To find the pressure giving Al2GaCu2 (P3m1) a change in volume per atom of −3.55 % (tolerance 0.20 %), a series of PBEsol calculations was run in VASP. Calculations are available only at the following settings: 2, 4, 6 and 8 GPa.

The first run, at 6 GPa, gives −4.91 %. The value is too low, and the direction of change is not yet known, so a second run is made at 8 GPa, giving −6.26 %.

A straight line through the last two runs reaches the target at about 4.0 GPa. The nearest available setting is 4 GPa, which gives −3.43 %. This meets the target: at 4 GPa the value is −3.43 %, after three runs in total.